Goal: find which of 11 crystals of space group P-1 that contain chlorine has a lattice parameter b of 7.4410 Å, within 0.0800 Å. The lattice parameter b is calculated for one candidate at a time with MACE-MPA-0+D3(BJ) in MACE 0.3.16.

Known mean atomic mass of each candidate:

| candidate | mean atomic mass (u) |
|---|---|
| Mg2ZnCdCl8 | 42.50 |
| H5C9SClO | 11.57 |
| Cd3Br4Cl2 | 80.86 |
| P2H2C9S2Cl2 | 18.06 |
| H5SeC9ClO | 14.33 |
| TeH5C9ClO | 17.19 |
| ZrTiCl8 | 42.27 |
| Re3S4Cl | 90.29 |
| SbI3Cl8 | 65.51 |
| ZrHfCl8 | 55.33 |
| Mg2BrCl3 | 39.14 |

For crystals of space group P-1 that contain chlorine, earlier calculations found a smaller lattice parameter b mostly where the mean atomic mass is higher. The next candidate is picked on that basis.

First candidate: Cd3Br4Cl2, with a lattice parameter b of 6.8424 Å.

To raise the result, the next crystal has a lower mean atomic mass: SbI3Cl8, at 65.51 u. Its calculation gives 7.2262 Å.

A straight line through the last two results puts the target at a mean atomic mass of about 56.92 u. Of those left, ZrHfCl8 comes nearest (55.33 u) and gives 7.4651 Å.

Found after three runs: this crystal is within the tolerance of the target value.